The task is to find a crystal with an elastic constant C11 of 159.3 GPa, within 10.0 GPa, among 10 crystals of space group R-3m. The elastic constant C11 of each candidate is computed separately with AM05 in SIESTA.

Earlier calculations give the following values of volume per atom for the candidates.

| candidate | volume per atom (Å³) |
|---|---|
| GaCuO2 | 11.02 |
| Cd2NF | 14.44 |
| Na3AgO2 | 19.82 |
| InCuO2 | 13.93 |
| AgAu3O2 | 17.33 |
| MgSn2As2 | 24.19 |
| AlNi | 12.18 |
| NiO | 8.73 |
| MgSn2Bi2 | 29.85 |
| Zr2BC | 13.48 |

Earlier results for crystals of space group R-3m show that those with a larger volume per atom mostly have a lower elastic constant C11. This guides the choice of the next candidate.

The first run concerns NiO and gives 327.6 GPa. The value exceeds the target, so the choice moves to a larger volume per atom. Na3AgO2 (19.82 Å³) gives 57.9 GPa. A straight line through the last two results puts the target at a volume per atom of about 15.65 Å³. Of the remaining candidates, Cd2NF comes nearest (14.44 Å³). It gives 163.5 GPa. Since this agrees with the target 159.3 GPa, the crystal sought has been found.